Worked example: the biaxial strain in the (11-20) plane at which LuYO3 (P3m1) reaches a given band gap

The task is to find the biaxial strain in the (11-20) plane at which LuYO3 (P3m1) has a band gap of 6.05 eV, within 0.01 eV. Each trial is an HSE06@PBE calculation in GPAW 26.7.0. Before these calculations were made, each structure was relaxed using PBE. It should be borne in mind that the computations are limited to -2, -1, 0, +1 and +2 %.

A first calculation at 0 % yields 5.94 eV. This is too low, and a single run cannot tell us which way to go, so a second run is made at −1 %. It gives 6.02 eV. Since the last step helped without reaching the target, we carry on to −2 % and find 6.05 eV. That result is close enough to the target of 6.05 eV, and the search ends after three runs.